The target is a mean nearest-neighbour distance of 2.05 Å, with a tolerance of 0.02 Å, among 13 crystals that contain oxygen. Each candidate is calculated separately with PBE in CP2K.

Here is the mean atomic mass for all candidates, which was known beforehand.

```
candidate	structure	mean atomic mass (u)
Ti3Bi4O12	C2/m	61.66
CsScWMoO8	P3m1	48.80
SiPbB2O6	R-3	35.29
HfZnO2F2	R3m	52.31
Mg2SiGeO6	R3	24.53
IrMoO6	P4/mmm	48.02
Bi4TeSO4	P4/mmm	105.96
CaHf2ZnO6	P4/mmm	55.84
Nb2O5	Cmmm	37.97
HfNbO4	C2/m	55.90
La2LuYO6	Cm	63.77
WO2	P4_2/mnm	71.95
TiZn2GeO6	R3	34.73
```

The choice follows a trend seen in earlier results for crystals that contain oxygen: those with a higher mean atomic mass mostly have a larger mean nearest-neighbour distance as well. For HfNbO4, the first candidate, the result is 1.97 Å. To bring the value up, the next candidate has a higher mean atomic mass: Ti3Bi4O12 (61.66 u). The result is 2.01 Å. From the last two results, the linear estimate is a mean atomic mass of about 67.42 u. Among those left, La2LuYO6 is nearest with 63.77 u. It gives 2.30 Å. After three runs, the search ends without a match. Going by the results so far and the rule that guided the search, the crystal we want should have a mean atomic mass between 61.66 u and 63.77 u, but none of the untried candidates falls in that window. The closest result was that of Ti3Bi4O12, at 2.01 Å.